# Search over biaxial strain in the (0001) plane for the target in-plane stress of Ge3N4 (P31c)

At which biaxial strain in the (0001) plane does the in-plane stress of Ge3N4 (P31c) reach 7.587 GPa, within 0.700 GPa? We answer this with r2SCAN calculations in VASP. Only the settings -2, -1, +1 and +2 % are available for runs.

Starting at −2 %, the calculation gives −7.674 GPa.

Because more stretching needs more tensile stress, a result that is too low points to +1 % as the next setting. That run gives 3.652 GPa.

A straight line through the two latest results meets the target near +2.0 %, so the next run uses +2 % and returns 7.221 GPa.

This value falls within the tolerance, and the search concludes.